The question is at which thickness of a film with (11-20) faces the density of states near the Fermi level of ZrTiN2 (P-6m2) comes to 0.542 states/eV per atom, within 0.007 states/eV per atom. It was answered by calculations with PBEsol using VASP. The settings available for the runs are limited to 4.6, 6.1, 7.6 and 9.1 Å.

Initially, a value of 0.558 states/eV per atom was obtained at 7.6 Å.

The result exceeds the target. Since one run cannot indicate the direction, a further run was made at 9.1 Å, which yielded 0.538 states/eV per atom. This result is within the tolerance, so the search was concluded.